### Determination of the biaxial strain in the (0001) plane at which TiO (P-62m) attains a target volume per atom

For TiO (P-62m), the biaxial strain in the (0001) plane giving a volume per atom of 10.267 Å³, with a tolerance of 0.020 Å³, was searched for. The calculations were carried out at the PBEsol level using the unnamed code. No runs can be carried out except at -1.5, -0.75, 0, +0.75 and +1.5 %.

Initially, 0 % was used, and 10.063 Å³ was obtained.

A value that is too low has been obtained up to this point. Since stretching a crystal usually gives it more volume, the setting +1.5 % is selected next, and the result is 10.270 Å³.

The tolerance is met, and the search is concluded with two runs in total.